Selecting from crystals that contain tellurium on the basis of static permittivity

Using the unnamed code at the r2SCAN level, we calculate the static permittivity of 8 crystals that contain tellurium one at a time until a value of 7.2, within 0.1, is found.

For each candidate, the band gap is already available from earlier calculations and is reported below.

```
candidate    structure  band gap (eV)
MgTe       zinc blende           3.11
Zn3BeTe4         P-43m           2.29
ZnBeTe2          P-4m2           2.07
ZnTe          wurtzite           1.83
ZnBe3Te4         P-43m           2.26
BeTe       zinc blende           2.38
ZnTe       zinc blende           1.79
ZnBeTeSe          Pmm2           1.93
```

In the case of crystals that contain tellurium, earlier work shows that a larger band gap is largely associated with a lower static permittivity, and the search is steered accordingly.

The initial calculation, for ZnTe (wurtzite), returns a static permittivity of 10.2. The result is above the target, so BeTe, with a larger band gap of 2.38 eV, is calculated next and gives 8.2. With the value too high, a larger band gap is sought, and MgTe (3.11 eV) is selected. It returns 7.3. The result agrees with 7.2 within the tolerance, so this crystal is the one sought.